# Searching crystals of space group I4/mmm that contain tin for a wanted value of bulk modulus

Out of 13 crystals of space group I4/mmm that contain tin, the aim was to find one with a bulk modulus of 79.3 GPa, allowing 4.0 GPa. Candidates were calculated one after another with PET-OMat-S in UPET 0.3.1.

Before the search, we gathered the mean nearest-neighbour distance of each candidate from earlier calculations:

| candidate | mean nearest-neighbour distance (Å) |
|---|---|
| ScFe5Sn2C2 | 2.13 |
| Mg2CdSn2S5 | 2.65 |
| In3Sn | 3.38 |
| Ba3Sn2O7 | 2.26 |
| NiAuSn | 2.70 |
| ScRe5Sn2C2 | 2.26 |
| NiCuSn | 2.56 |
| CoAgSn | 2.65 |
| Ni8Cu2Ag2Sn3Sb | 2.59 |
| NiAgSn | 2.65 |
| CoNi2Sn6 | 2.69 |
| CuPdSn | 2.68 |
| InSn3 | 3.33 |

Among crystals of space group I4/mmm that contain tin, earlier results showed that the bulk modulus was mostly lower where the mean nearest-neighbour distance was larger. The search followed this trend.

1. A first run was made for NiAgSn, giving 104.1 GPa.
2. Since the last result was too high, a candidate with a larger mean nearest-neighbour distance was taken. For CoNi2Sn6 (2.69 Å), 78.9 GPa was obtained.

At 78.9 GPa, the result for CoNi2Sn6 met the target, and two runs had been needed in all.